Which of 8 crystals of space group P3m1 has an estimated Vickers hardness of 4.0 GPa, within 0.1 GPa? The candidates are calculated one by one with PBE+D3(BJ) in CP2K.

The table below gives, for each candidate, the bulk modulus from earlier calculations.

| candidate | bulk modulus (GPa) |
|---|---|
| AlInSbP | 57.78 |
| Al3As2P | 77.06 |
| Al2GaSb2As | 56.29 |
| Al3AsP2 | 81.96 |
| In3AsP2 | 60.84 |
| Al2SbAs | 60.47 |
| InAlSb2 | 47.11 |
| AlIn2As3 | 58.79 |

Among crystals of space group P3m1, a higher bulk modulus has mostly gone with a higher estimated Vickers hardness in earlier results, and the search makes use of this. The first crystal calculated is Al3AsP2, with the result 7.0 GPa. With the value too high, Al2GaSb2As is chosen next for its lower bulk modulus of 56.29 GPa. Its result is 4.5 GPa. A straight line through the last two results puts the target at a bulk modulus of about 51.16 GPa. Of those left, InAlSb2 comes nearest (47.11 GPa), and it gives 3.6 GPa. The search ends here without a match. Taken together with the guiding rule, the results so far place the bulk modulus of the wanted crystal between 47.11 GPa and 56.29 GPa, yet none of the untried candidates falls in this interval. The closest result, obtained after three runs, was that of InAlSb2, at 3.6 GPa.